## BP (wurtzite): solving for the thickness of a film with (10-10) faces at a wanted mean nearest-neighbour distance

Target: mean nearest-neighbour distance of BP (wurtzite) equal to 1.8941 Å within 0.0010 Å, varying thickness of a film with (10-10) faces. Method PET-OMAD-S, code UPET 0.3.1. Only 8.3, 11, 13.8 and 16.5 Å can be run, and nothing in between.

A first run at 11 Å yields 1.9091 Å.

Too high. With a single point the direction is unknown, so a second run at 8.3 Å: 1.8948 Å.

This meets the target within the tolerance. Total: two runs.